Which of 11 crystals of space group Fm-3m has a maximum zone-centre phonon frequency without LO shift of 605.91 cm⁻¹, within 30.00 cm⁻¹? We calculate the maximum zone-centre phonon frequency without LO shift for one candidate at a time, using SevenNet-l3i5 in SevenNet 0.13.0.

We already have the mean nearest-neighbour distance for each candidate from earlier calculations. Here they are.

| candidate | mean nearest-neighbour distance (Å) |
|---|---|
| Gd2TiAlO6 | 2.0369 |
| HfRuSn2O6 | 2.1684 |
| Cs2LiAlH6 | 2.1169 |
| Sr2CdReO6 | 2.1599 |
| Ti2GeSnO6 | 2.1192 |
| Mg2NbAlO6 | 2.0351 |
| Ta3Nb | 2.8767 |
| CaZrTi2O6 | 2.1013 |
| K3Ba | 4.5448 |
| Mn3Si | 2.4404 |
| HfVF6 | 2.0202 |

Among crystals of space group Fm-3m, a larger mean nearest-neighbour distance mostly goes with a lower maximum zone-centre phonon frequency without LO shift. This is known from earlier results. It guided my choice.

1. First we calculate Gd2TiAlO6. It gives 850.58 cm⁻¹.
2. Since the result is too high, we look for a larger mean nearest-neighbour distance. Mn3Si has 2.4404 Å. Its result is 337.78 cm⁻¹.
3. Fitting a straight line to the last two results, we expect the target at a mean nearest-neighbour distance of about 2.2294 Å. The best match left is HfRuSn2O6, with 2.1684 Å. This gives 845.46 cm⁻¹.

The search ends here without a match. From the results so far and the search rule, the wanted crystal should have a mean nearest-neighbour distance between 2.1684 Å and 2.4404 Å. None of the untried candidates has a mean nearest-neighbour distance in this range. The closest result was that of HfRuSn2O6, with 845.46 cm⁻¹.